At which pressure does the density of Y3ZnTlP4 (P-43m) reach 4.023 g/cm³, within 0.010 g/cm³? I answer this question with PBE calculations in the unnamed plane-wave code. For this question, I am limited to 0, 1, 2 and 3 GPa.

A run at 1 GPa comes first, and it yields 4.114 g/cm³.

My result is too high at this point. Since pressure raises the density, the next setting should be 0 GPa. It gives 4.016 g/cm³.

That meets the tolerance, and the search is complete.

Between the runs, an interpolation places exactly 4.023 g/cm³ at roughly 0.07 GPa.